**Selection of a crystal from crystals that contain oxygen by its density**

A crystal with a density of 10.7 g/cm³, to within 0.2 g/cm³, is to be found among 11 crystals that contain oxygen. Each candidate is calculated in turn with SevenNet-0 in SevenNet 0.13.0.

Below, the mean atomic mass, already known for every candidate, is listed.

| candidate | structure | mean atomic mass (u) |
|---|---|---|
| K4TeO5 | P-1 | 36.40 |
| Ge2N2O | Cc | 37.85 |
| AlBiO3 | R3m | 56.79 |
| Fe3TeO6 | R3 | 39.11 |
| BaSrTiNbO6 | P4/mmm | 46.17 |
| CdAl2O4 | spinel | 32.91 |
| TiO2 | Pa-3 | 26.62 |
| Li2Ta2PbO7 | I4/mmm | 57.91 |
| Hf3WO8 | P-4m2 | 70.61 |
| HfTi2Pb3O9 | Cmmm | 69.32 |
| K2SeO | P-6m2 | 43.29 |

A trend known from earlier results for crystals that contain oxygen was used: a higher mean atomic mass mostly goes with a higher density.

For the first candidate, Li2Ta2PbO7, a value of 7.8 g/cm³ is found. With the result too low, Hf3WO8 is taken next, as its mean atomic mass of 70.61 u is higher. It gives 10.6 g/cm³. The target 10.7 g/cm³ is thereby met, so this crystal was taken as the one looked for.